Searching among crystals of the WC type for a particular minimum optical phonon frequency

I had 8 crystals of the WC type and wanted one with a minimum optical phonon frequency of 228.8 cm⁻¹, give or take 20.0 cm⁻¹. Using r2SCAN in the unnamed plane-wave code, I calculated the minimum optical phonon frequency for one candidate after another.

Earlier calculations already give the mean nearest-neighbour distance of each candidate, and I have collected them in the table below.

\begin{tabular}{lr}
\hline
candidate & mean nearest-neighbour distance (Å) \\
\hline
AlCu & 2.568 \\
NbN & 2.231 \\
AlRu & 2.547 \\
HfSe & 2.717 \\
TaN & 2.226 \\
AgSb & 3.017 \\
VN & 2.053 \\
MgRu & 2.731 \\
\hline
\end{tabular}

Earlier results for crystals of the WC type show that those with a larger mean nearest-neighbour distance mostly have a lower minimum optical phonon frequency, and I used this to guide my choice.

First up is AlCu, with a minimum optical phonon frequency of 182.5 cm⁻¹.

Since the value is too low, I chose AlRu, with a mean nearest-neighbour distance of 2.547 Å, which is smaller. The result is 235.4 cm⁻¹.

With this, the search is over: this crystal is the one I was after.